We searched among 9 crystals that contain silicon for one with a refractive index at 589 nm of 2.13, within 0.06, calculating the refractive index at 589 nm with HSE06 in VASP 6.6.1 for one candidate at a time. The table below lists the minimum direct gap of each candidate, as known from earlier calculations.

| candidate | structure | minimum direct gap (eV) |
|---|---|---|
| SiSn6O8 | F-43m | 2.6 |
| SiPb6O8 | F-43m | 3.5 |
| CuAgHgSiSe4 | I-4 | 0.9 |
| SiGeO4 | I-4 | 6.9 |
| SiO2 | P3_221 | 8.0 |
| SiN2 | Pa-3 | 7.5 |
| FeSi | P2_13 | 1.5 |
| SiGe6O8 | F-43m | 3.7 |
| SiC2N4 | Pn-3m | 5.6 |

Since earlier results for crystals that contain silicon show that a lower refractive index at 589 nm is mostly found where the minimum direct gap is larger, the search was directed accordingly.

1. The first candidate, SiO2, gives a refractive index at 589 nm of 1.48.
2. As the value lies below the target, the search continued with SiC2N4, which has a smaller minimum direct gap of 5.6 eV and gives 1.60.
3. The value falls short of the target, and we therefore selected SiPb6O8, whose minimum direct gap of 3.5 eV is smaller. Its calculation gives 2.14.

The crystal thus meets the target of 2.13 within the tolerance and is the one the search was aimed at.